The objective was a density of states near the Fermi level of 0.737 states/eV per atom, within 0.040 states/eV per atom, from one of 12 crystals that contain manganese. Candidates were calculated one after another in GPAW with PW91. All calculations used structures previously relaxed at the PBEsol level.

For all candidates, the mean atomic mass was available beforehand, as listed below.

| candidate | structure | mean atomic mass (u) |
|---|---|---|
| MnFeNi | P3m1 | 56.5 |
| MnFeNi3Pd3 | Amm2 | 75.8 |
| VMnO4 | Cmmm | 28.3 |
| MnO2 | P4_2/mnm | 29.0 |
| NbMn2FeO6 | R3 | 35.5 |
| MnFePd | P3m1 | 72.4 |
| YMnSi | P4/nmm | 57.3 |
| MnNi2Sn | Heusler | 72.8 |
| MnFePdSi | F-43m | 61.3 |
| MnCo2Pd5 | Pm | 88.1 |
| MnNi6Pt | P4/mmm | 75.3 |
| MnWO4 | Cmmm | 50.5 |

The candidates were ordered using a trend found in earlier results for crystals that contain manganese: those with a higher mean atomic mass mostly had a higher density of states near the Fermi level.

MnNi2Sn was calculated first. Its density of states near the Fermi level came out at 0.652 states/eV per atom. The value was below the target. MnFeNi3Pd3 followed, with a higher mean atomic mass of 75.8 u, and yielded 0.670 states/eV per atom. To bring the value up, a higher mean atomic mass was needed. MnCo2Pd5, at 88.1 u, was calculated and returned 0.965 states/eV per atom. Result: no crystal found. The rule used for the search, together with the results obtained, indicated a mean atomic mass between 75.8 u and 88.1 u. None of the candidates not yet tried lay within those limits. The closest was MnFeNi3Pd3, at 0.670 states/eV per atom. In total, three runs were made.